**Finding the strain along [0001] under uniaxial stress that gives GaIn2As2P (P3m1) a set density**

VASP calculations with PBEsol guide the search. The target is a density of 5.151 g/cm³ for GaIn2As2P (P3m1), within 0.006 g/cm³. We vary the strain along [0001] under uniaxial stress. The runs exist for 0, +1, +2 and +3 %, and for no other settings.

At 0 % the calculation gives 5.222 g/cm³. Physics points the way here: stretching a crystal usually lowers its density. With the value too high, we pick +2 %. The result is 5.165 g/cm³. The last step goes the right way but not far enough. We move on to +3 %. It gives 5.135 g/cm³. The search ends without a match. Results for +2 % and +3 % bracket the target of 5.151 g/cm³, but both miss the tolerance. We report +2 % as the closest, at 5.165 g/cm³. Linear interpolation puts the target near +2.5 %.